We want to find the biaxial strain in the (100) plane at which the mean nearest-neighbour distance of Al4Sb2AsP (Cm) reaches 2.451 Å, within 0.001 Å. To answer this, we run MACE-MPA-0+D3(BJ) calculations in MACE. Keep in mind that runs are possible at -1, 0, +1 and +2 % and at no other settings.

We start with +2 % and obtain 2.468 Å. We know that stretching a crystal usually moves its atoms apart. With the current value too high, this points to +1 % as the next setting, and the run there gives 2.459 Å.

Fitting a straight line to the last two points, we expect the target at roughly +0.1 %. The closest available choice, 0 %, yields 2.451 Å. Since this falls within the tolerance, the search ends after three runs.